Which of these 10 films with (010) faces that contain cobalt has a surface energy of 2.327 J/m², within 0.030 J/m²? We find out by calculating one candidate after another with MEAM in LAMMPS. Earlier calculations give the mean nearest-neighbour distance for each candidate, as follows.

```
candidate      crystal structure    film  mean nearest-neighbour distance (Å)
MnFeCo2(010)                Imm2   6.0 Å                               2.4105
FeCo(010)                   Cmmm   4.0 Å                               2.3687
Al6Co(010)                  Immm   3.8 Å                               2.4929
Fe5Co(010)                  Cmmm   4.0 Å                               2.4089
MnFe2Co(010)                Imm2   6.0 Å                               2.4319
Fe2Co(010)                  Fmmm   7.9 Å                               2.4227
Al3CoNi2(010)             P2_1/m   8.0 Å                               2.4333
Fe3CoNi2(010)               C2/m   7.2 Å                               2.4324
Fe3Co2Ni(010)               Cmmm  17.5 Å                               2.4554
Fe3Co(010)                  Cmmm   7.9 Å                               2.4298
```

For films with (010) faces that contain cobalt, earlier results point one way: a larger mean nearest-neighbour distance mostly comes with a lower surface energy. The choice of candidate follows this.

MnFeCo2(010) first. Its surface energy is 2.045 J/m². Since that is too low, we pick a crystal with a smaller mean nearest-neighbour distance, namely Fe5Co(010) at 2.4089 Å. It gives 2.307 J/m². That matches the target of 2.327 J/m², so this crystal is the one, found after two runs.